Our question concerns Zn (hcp): what pressure brings its density to 7.994 g/cm³, give or take 0.060 g/cm³? To find out, we run PBEsol calculations in VASP. For this task, the runs have been set up at 0, 5, 10 and 15 GPa and at no other settings.

We begin with a run at 0 GPa, which gives 7.551 g/cm³.

Our current result is too low, and we know that pressure raises the density. This tells us which side of the range to search, and the next run, with 5 GPa, gives 7.989 g/cm³. Since the value now falls within the tolerance, no further runs are needed, and the search finishes after two runs.